**A volume per atom target and a screen of crystals that contain lithium**

Which of these 10 crystals that contain lithium has a volume per atom of 18.7 Å³, give or take 0.6 Å³? One candidate at a time, PBEsol calculations in VASP 6.6.1 answer that.

The table lists the known mean atomic mass for each candidate.

\begin{tabular}{lrr}
\hline
candidate & structure & mean atomic mass (u) \\
\hline
LiAlH4 & P-43m & 6.3 \\
Li2Sc2TeSe3 & R3m & 58.5 \\
LiTbSn & half-Heusler & 94.9 \\
Li2CdCl4 & spinel & 38.3 \\
Li4SiO4 & P-1 & 13.3 \\
Li3AlH6 & R-3 & 5.4 \\
Li4GaIn2Bi & R-3m & 67.0 \\
SrLi2CdH6 & P4/mmm & 22.0 \\
LiInS2 & I4\_1/amd & 46.5 \\
Li3AgF4 & Im-3m & 25.6 \\
\hline
\end{tabular}

Going by earlier results for crystals that contain lithium, those with a higher mean atomic mass mostly have a larger volume per atom. This guides which one to try. First up is Li4SiO4, which gives 9.2 Å³. To bring the value up, LiInS2 is next, as its mean atomic mass is higher (46.5 u). The result is 18.5 Å³. With that, the search is over, since this crystal meets the target within tolerance.